## Searching films that contain scandium for a target density of states near the Fermi level

The question here is which of 13 films that contain scandium has a density of states near the Fermi level of 0.609 states/eV per atom, to within 0.040 states/eV per atom. We calculate the density of states near the Fermi level for one candidate at a time with r2SCAN in VASP. The table below lists the mean nearest-neighbour distance for each candidate, taken from earlier calculations.

```
candidate	crystal structure	film	mean nearest-neighbour distance (Å)
Sc2AlSi2(100)	P4/mbm	13.1 Å	2.552
ScAuSi(11-20)	P-6m2	6.3 Å	2.593
ScTi2N3(010)	Immm	6.4 Å	2.097
ScBC(11-20)	P6_3/mmc	7.3 Å	1.903
ScCd3(0001)	P6_3/mmc	12.0 Å	3.025
LiSc2Pt(110)	Heusler	9.2 Å	2.754
Sc2CO(10-10)	R-3m	4.6 Å	2.072
LiSc(0001)	–	10 Å, Sc at the surface	3.053
ScS(110)	rock salt	3.6 Å	2.454
ScCu2IN2(11-20)	P-6m2	9.7 Å	2.105
Sc3CoC4(100)	Immm	5.1 Å	1.823
LaScGe(100)	I4/mmm	8.6 Å	2.931
ScTaN2(11-20)	P6_3/mmc	7.6 Å	2.096
```

For films that contain scandium, previous results suggest that the density of states near the Fermi level is usually higher when the mean nearest-neighbour distance is larger. This steers the search. We start with Sc2CO(10-10), which gives 0.334 states/eV per atom. The result is too low. Choosing a larger mean nearest-neighbour distance, we take ScS(110), whose mean nearest-neighbour distance is 2.454 Å, and get 0.918 states/eV per atom. The linear estimate from the last two results is a mean nearest-neighbour distance of about 2.252 Å. The closest remaining candidate is ScCu2IN2(11-20), at 2.105 Å, which gives 0.620 states/eV per atom. The result meets the target of 0.609 states/eV per atom, so this is the crystal we wanted.